# Biaxial strain in the (0001) plane needed to reach a target density in HfRhGe (P-62m)

At which biaxial strain in the (0001) plane does the density of HfRhGe (P-62m) reach 11.998 g/cm³, within 0.010 g/cm³? This is answered here by calculations with PET-OMat-S in UPET. Keep in mind that runs exist only for -3, -2, -1 and 0 %, so the answer must be one of these settings.

The search starts at 0 %, and the value there is 11.807 g/cm³. The value so far is too low. Since stretching a crystal usually lowers its density, the next setting to try is -2 %, which gives 11.993 g/cm³. Since this lies within the tolerance, the search is finished.